At which pressure does the density of BaCaTi2O6 (Pm) reach 5.24 g/cm³, to within 0.02 g/cm³? Calculations with PBEsol in VASP 6.6.1 are used to find out. Calculations can be run only at the following settings: 0, 4, 8 and 12 GPa.

Starting at 0 GPa, we obtain 5.04 g/cm³.

The current value is too low. It is known that pressure raises the density, so the appropriate next step is 8 GPa, for which the value is 5.29 g/cm³.

The results at 0 GPa and 8 GPa bracket the target. The next run is therefore at 4 GPa, between them, and yields 5.18 g/cm³.

The target of 5.24 g/cm³ lies between the results for 4 GPa and 8 GPa, which are neighbouring settings, yet neither result falls within the tolerance. The closer of the two is 8 GPa, with 5.29 g/cm³. A straight line between the two results reaches the target at about 6.2 GPa.